Objective: find the biaxial strain in the (0001) plane at which the density of SiGe (wurtzite) reaches 3.557 g/cm³, within 0.010 g/cm³. Method: PBE calculations in VASP. The accessible settings are limited to 0, +1.2, +2.4 and +3.6 %.

Run 1 at +1.2 %: 3.705 g/cm³. Stretching a crystal usually lowers its density. With the value too high, this points to +2.4 % as the next setting. Result: 3.631 g/cm³. From a straight line through the two latest results, the target falls at roughly +3.6 %. The closest available setting is +3.6 %. It yields 3.560 g/cm³. This is within tolerance of the target, and the search ends.